Among 13 crystals that contain tin, the one with a density of 7.1 g/cm³ is to be found, to within 0.2 g/cm³. The candidates are calculated one at a time in the unnamed plane-wave code with PBEsol. The mean atomic mass of each candidate is already known and is listed in the following table.

| candidate | structure | mean atomic mass (u) |
|---|---|---|
| Hf2GeSnO8 | I-4m2 | 56.4 |
| Mg2Cd2SiSnO8 | Imm2 | 39.2 |
| Cu3AuSn4 | P-3m1 | 107.8 |
| AuPdSn6Bi2 | C2 | 143.4 |
| GaCuAg5Sn | Amm2 | 98.9 |
| GeSn | I-4m2 | 95.7 |
| Si3Ge6SnPb2 | P31m | 87.8 |
| Mg4SiGeSn2N8 | P1 | 34.2 |
| Si3Ge4Sn | P-43m | 61.7 |
| Cs2SnBr6 | Fm-3m | 96.0 |
| GeSnO4 | Cmmm | 42.6 |
| ZnSn3O4 | P-1 | 60.7 |
| YPtSn | half-Heusler | 134.2 |

From earlier results it is known that, for crystals that contain tin, the density is mostly higher when the mean atomic mass is higher. This rule, which is limited to crystals that contain tin, is followed here.

To begin with, the density of Si3Ge4Sn is calculated. It is 4.5 g/cm³.

The result lies below the target. For this reason Cu3AuSn4 is taken next, as its mean atomic mass is higher (107.8 u). A value of 9.3 g/cm³ is obtained.

A straight line through the last two results puts the target at a mean atomic mass of about 86.7 u. Of the remaining candidates, Si3Ge6SnPb2 comes nearest, with 87.8 u, and gives 5.7 g/cm³.

A linear estimate from the last two results gives a mean atomic mass of about 95.6 u for the target. Among those left, GeSn is nearest with 95.7 u. It gives 7.0 g/cm³.

The target, 7.1 g/cm³, is met within the tolerance, so the search ends with this crystal after four runs.